**Selecting among crystals of space group P3m1 by band gap**

The question is which of 10 crystals of space group P3m1 has a band gap of 2.1 eV, within 0.1 eV. The band gap is calculated with G0W0@PBE in VASP, for one candidate at a time. Before these calculations, the structures were relaxed with PBEsol.

For each candidate, the known mean atomic mass is listed below.

\begin{tabular}{lr}
\hline
candidate & mean atomic mass (u) \\
\hline
GaBPN & 31.4 \\
ZnHgS2 & 82.5 \\
Al2InAs2P & 58.3 \\
YGa2N3 & 45.1 \\
Ga3AlAs4 & 67.0 \\
Y2AlInN4 & 47.0 \\
Al3Ga2InN6 & 34.9 \\
Al3AsP2 & 36.3 \\
AlTlAsP & 84.3 \\
CuAsS2 & 50.6 \\
\hline
\end{tabular}

For crystals of space group P3m1, a higher mean atomic mass mostly goes with a smaller band gap. The search uses this as a guide. The search starts with Ga3AlAs4. It gives 1.3 eV. The result is too low. The next candidate is Al3AsP2, with a lower mean atomic mass of 36.3 u. It gives 2.0 eV. So this crystal meets the target of 2.1 eV. The search stops.